Using PBEsol in VASP, we search for the share of Au replaced by Ag that gives CaAu2SiS4 (I222) a lattice parameter a of 6.70 Å, within 0.01 Å. At settings other than 0, 25, 50, 75 and 100 %, no runs could be done.

The search begins at 0 %, and the result there is 6.15 Å. With the first run at the limit of the range and its value too low, only the settings on the far side were left to try. 50 % came next and gave 6.48 Å.

A straight line through the last two runs reaches the target at about 83 %. The nearest available setting is 75 %, which gives 6.70 Å. The result lies close enough to 6.70 Å to count as a match, and the search stopped here.